Strain along [110] under uniaxial stress required for a given volume per atom of Ag (fcc)

This search looks for the strain along [110] under uniaxial stress that gives Ag (fcc) a volume per atom of 16.642 Å³, allowing 0.007 Å³. All runs are done in VASP with PBEsol. The settings at which a run can be performed are -3, -1.5, 0, +1.5 and +3 %, and no intermediate values are available.

The search starts at +3 %, which gives 16.691 Å³.

With the result too high, the search turns to the side indicated by physics: stretching a crystal usually gives it more volume. Accordingly, +1.5 % is run next and returns 16.638 Å³.

With this result inside the tolerance of the target, the search is complete.